The share of Al replaced by In at which the Debye temperature of AlSiCN (P3m1) reaches 529.8 K, within 20.0 K, is determined from MACE-MPA-0+D3(BJ) calculations performed with MACE. Calculations were restricted to 0, 33.3, 66.7 and 100 %.

At 33.3 %, a value of 779.0 K is obtained.

The result is too high. Since a single run does not indicate which direction to take, a further calculation at 66.7 % is made, yielding 644.3 K.

Linear estimation based on the last two runs gives a setting of about 95 %. The run at 100 %, the closest available, results in 539.8 K.

The tolerance is therefore satisfied, and the search was completed after three runs.

A complete list of the runs, in order of execution, is provided in the following table.

| share replaced (%) | elastic Debye temperature (K) |
|---|---|
| 33.3 | 779.0 |
| 66.7 | 644.3 |
| 100 | 539.8 |